We look for a band gap of 3.463 eV, within 0.100 eV, among 11 crystals of three elements. Each candidate is calculated separately. The method is vdW-DF-cx, the program SIESTA. The atomic positions and cells had been relaxed with LDA before these runs. For each candidate we already know the mean atomic mass:

```
candidate          mean atomic mass (u)
NbAlRu2 (Heusler)                 80.51
ZrTiO4 (Cmmm)                     33.85
Ba3VO5 (I4/mcm)                   60.33
LiLaI4 (Pmc2_1)                  108.91
Fe3RuC4 (R3)                      39.58
YAl5N6 (R3)                       25.65
AgPtMo2 (Pmm2)                   123.71
ScAl5N6 (R3)                      21.99
Al5InN6 (R3)                      27.81
LaAgI4 (Pmc2_1)                  125.73
Ge6SnPb (P3m1)                    95.21
```

For crystals of three elements, earlier results link mean atomic mass and band gap. Where the mean atomic mass is higher, the band gap is mostly smaller. This helps us pick candidates.

We start with ZrTiO4. The result is 2.178 eV. This is too low. So we pick a crystal with a lower mean atomic mass: ScAl5N6, with 21.99 u. It gives 3.833 eV. Linear estimate puts the mean atomic mass at about 24.64 u, so YAl5N6 (25.65 u) is next. It gives 3.415 eV. This crystal meets the target of 3.463 eV. The search ends after three runs.